Calculations with Stillinger-Weber in LAMMPS 22 Jul 2025 were used to determine the shear strain between [11-20] and [1-100] at which the mean nearest-neighbour distance of ZnS (wurtzite) reaches 2.3387 Å, within 0.0004 Å. No settings other than 0, +1.2, +2.4 and +3.6 % were considered in the calculations.

First, a run at 0 % is performed, giving 2.3409 Å. A value that was too high was obtained in the first run, which used one of the two extreme settings. The remaining candidates all lay on one side, and +1.2 % was taken next. The result was 2.3385 Å. The target 2.3387 Å is thereby reached within the tolerance, and no further runs were made. From an interpolation between the runs, exactly 2.3387 Å is expected at about +1.10 %.